# Finding the pressure that gives SrPbAsI (Pmm2) the density we want

This example shows how to search for the pressure that brings the density of SrPbAsI (Pmm2) to 4.830 g/cm³, within 0.020 g/cm³. Each run is an LDA calculation in GPAW. Only the following settings are available for the runs: 0, 0.5, 1, 1.5 and 2 GPa.

At 0.5 GPa, the first run comes out at 4.929 g/cm³.
With the value currently too high, we can use the fact that pressure raises the density. This points us to 0 GPa, which gives 4.821 g/cm³.
This lies within the tolerance, so the search is finished after two runs.